The target is a mean nearest-neighbour distance of 2.8098 Å for GaIn2BiSb2 (Imm2), within 0.0006 Å, and the variable to adjust is the strain along [001] under uniaxial stress. Each run was a calculation with PET-OMat-S in UPET. Because the available runs cover just -4.5, -3, -1.5 and 0 %, the question can only be answered to the resolution of these settings.

Starting at 0 % gives a value of 2.8176 Å. It is known that stretching a crystal usually moves its atoms apart. As the result up to this point was too high, this pointed towards -1.5 %, which gave 2.8142 Å. The last two runs, joined by a straight line, point to about -3.4 %. At -3 %, the closest setting to that, the value is 2.8111 Å. This is closer but still short of the target, so I moved further in the same direction to -4.5 %, which gives 2.8083 Å. The search found no setting within the tolerance. The results for -4.5 % and -3 %, which are neighbours, lie on either side of the target of 2.8098 Å. Of these, -3 % is closer, with 2.8111 Å. By linear interpolation, the target would be reached at about -3.7 %.